### Hunting for a particular minimum direct gap among crystals of two elements

Among 12 crystals of two elements, is there one whose minimum direct gap comes to 5.657 eV, within 0.200 eV? The minimum direct gap of each candidate is worked out in turn, using r2SCANh in VASP. The volume per atom of every candidate is known from earlier calculations and is listed here.

```
candidate           volume per atom (Å³)
SrO (CsCl type)                   14.949
HgTe (zinc blende)                35.169
AlP (zinc blende)                 20.399
ZnTe (P6_422)                     25.790
AlN (wurtzite)                    10.317
InP (zinc blende)                 25.531
BeTe (zinc blende)                22.535
ZnS (P6_3mc)                      19.552
InAs (zinc blende)                28.155
GaAs (zinc blende)                22.545
La2O3 (P-3m1)                     16.321
BP (zinc blende)                  11.572
```

Earlier results for crystals of two elements show that those with a larger volume per atom mostly have a smaller minimum direct gap, which helps to guide the choice.

The first candidate is BeTe, with a minimum direct gap of 4.583 eV.

Too low, so we turn to a smaller volume per atom, choosing ZnS (19.552 Å³), which gives 3.423 eV.

The result for ZnS moved away from the target, against the rule of thumb, so the volume per atom is not all that counts. The search goes on. To bring the value up, the next choice has a smaller volume per atom: BP, at 11.572 Å³, giving 4.248 eV.

Since the value is below the target, a crystal with a smaller volume per atom comes next. AlN, whose volume per atom is 10.317 Å³, yields 5.711 eV.

This crystal is the one the search set out to find.